Goal: a band gap of 3.82 eV, within 0.10 eV, among 11 crystals that contain sulfur. Method HSE06@PBE, program GPAW 26.7.0, one crystal per run. Geometry from a prior relaxation with r2SCAN. Candidates with their known mean atomic mass:

```
candidate   structure  mean atomic mass (u)
Pb4TeSe2S        C2/m                 143.3
Zn2TeS            R3m                  72.6
Li2SO4         P2_1/c                  15.7
Zn3TeSeS         Imm2                  72.5
Cs2S3          Cmc2_1                  72.4
Zn3SeS2          Imm2                  56.5
Sr4Te3S         Pm-3m                  95.7
Zn6Se5S            Cm                  68.3
Na2SrSiS4     P-42_1m                  36.2
Mg3Se2S        Cmc2_1                  43.8
Rb4B4Se5S7         P1                  50.2
```

Among crystals that contain sulfur, those with a higher mean atomic mass have mostly had a smaller band gap in earlier results, so the search uses mean atomic mass as a guide.

1. Rb4B4Se5S7 first. Result 2.94 eV.
2. This is too low, so the next candidate has a lower mean atomic mass: Na2SrSiS4, with 36.2 u. It gives 3.86 eV.

Accepted as the crystal looked for. Total: two runs.